# Picking a crystal by minimum direct gap among crystals of space group P3m1

We search 11 crystals of space group P3m1 for a minimum direct gap of 0.9 eV, within 0.1 eV, using HSE06@PBE calculations in GPAW, one candidate after another. Structures were not relaxed with the method used here but earlier, with PBE. Each candidate's mean atomic mass is given below. It does not need to be calculated:

```
candidate,mean atomic mass (u)
Mg8SeS7,31
ZrZnSeC,62
CaZnCdS3,52
Si4PbC5,38
Al3SbAsP,51
B3Sb2As,58
Zn2Cd5HgSe8,95
SrGaSiH,47
La3YO6,60
Mg2Zn3Hg3S8,69
BeCdHgTe3,117
```

To pick the next candidate, we use a trend seen in earlier results for crystals of space group P3m1: a higher mean atomic mass mostly comes with a smaller minimum direct gap. First, CaZnCdS3 is calculated, giving 2.5 eV. Too high. A higher mean atomic mass is needed, so Mg2Zn3Hg3S8 (69 u) is next, giving 1.3 eV. Since the result is too high, we pick a crystal with a higher mean atomic mass, namely Zn2Cd5HgSe8 (95 u), and get 0.9 eV. The search among the candidates therefore ends with this crystal, whose result lies within the tolerance.